The question here is which of 11 crystals of space group R3 that contain oxygen has a band gap of 1.01 eV, to within 0.20 eV. I calculated the band gap of the candidates one after another with rSCAN, using GPAW. Before these calculations, I had relaxed all structures with PBEsol.

The following table lists the mean atomic mass, already known for every candidate.

| candidate | mean atomic mass (u) |
|---|---|
| Fe2BiAsO6 | 49 |
| NaLiBi2O6 | 54 |
| Ga3InO6 | 42 |
| ScAl2InO6 | 31 |
| ScGa2InO6 | 40 |
| WSn3Pb3O12 | 71 |
| Y2GaInO6 | 46 |
| ScAlGaBiO6 | 45 |
| KLiTa2O6 | 50 |
| Sc2GaInO6 | 37 |
| KLiBi2O6 | 56 |

I chose candidates using a trend seen in earlier results for crystals of space group R3 that contain oxygen: those with a higher mean atomic mass mostly have a smaller band gap.

1. The first candidate was KLiBi2O6, for which I obtained a band gap of 0.48 eV.
2. That is too low. Moving to a lower mean atomic mass, I calculated NaLiBi2O6, whose mean atomic mass is 54 u, and found 0.94 eV.

This crystal is therefore the one I was looking for.